Calculations with r2SCAN in VASP are used to find the pressure at which the lattice parameter c of CaCO3 (R-3c) comes to 14.55 Å, within 0.10 Å. The available runs cover 0, 5, 10 and 20 GPa and nothing in between.

The search opens at 0 GPa, where the result is 16.96 Å. It is known that pressure usually shortens the lattice parameters. With the current value too high, the search moves to 5 GPa and obtains 16.31 Å.

A linear estimate from the last two results points to about 18.5 GPa. We run the nearest available setting, 20 GPa, and get 14.58 Å. The value meets the target of 14.55 Å within the tolerance. The search is complete after three runs.

Here are all the runs from this search, in the order they were carried out.

| pressure (GPa) | c (Å) |
|---|---|
| 0 | 16.96 |
| 5 | 16.31 |
| 20 | 14.58 |